**Screening crystals of space group F-43m that contain oxygen for a required mean nearest-neighbour distance**

Among 14 crystals of space group F-43m that contain oxygen, we want the one whose mean nearest-neighbour distance lies within 0.020 Å of 2.145 Å. We calculate the mean nearest-neighbour distance for one candidate at a time with PET-MAD-S 1.6, using UPET.

The candidates and their known mean atomic mass are listed below.

```
candidate   mean atomic mass (u)
TiSiO4                      23.3
SiGeO4                      27.5
BaCaZrHfO6                  54.3
BaSrTiSnO6                  48.8
CaHfMoO6                    45.6
Na4WMoO8                    35.7
HfTiSnPbO6                  64.8
CaSO4                       22.7
HfMoPbO6                    64.2
LaNbAlPbO6                  56.2
ZrSiO4                      30.6
BaHfMoO6                    56.4
SrCaZrSnO6                  43.4
SrHfMoO6                    50.9
```

We rely on a trend seen earlier for crystals of space group F-43m that contain oxygen: where the mean atomic mass is higher, the mean nearest-neighbour distance is mostly larger as well. This helps decide which candidate comes next. The calculation for Na4WMoO8, our first candidate, returns 1.947 Å. Too low. We move to a crystal with a higher mean atomic mass, namely BaSrTiSnO6 (48.8 u), which gives 2.152 Å. This crystal falls within the tolerance of the target, so the search ends with it.